We search for the share of Si replaced by Ge that brings the density of Si3SnO8 (C2) to 3.393 g/cm³, with a tolerance of 0.060 g/cm³. Each run uses r2SCAN in the unnamed code. The choice of settings is limited to 0, 33.3, 66.7 and 100 %.

The search begins at 0 %, with a result of 3.023 g/cm³. The first result, taken at an end of the range, was too low. This leaves only one direction open. Running with 33.3 % gives 3.429 g/cm³. The value is close enough to the target, so the search ends after two runs. For exactly 3.393 g/cm³, interpolation between the runs gives a setting of about 30.3 %.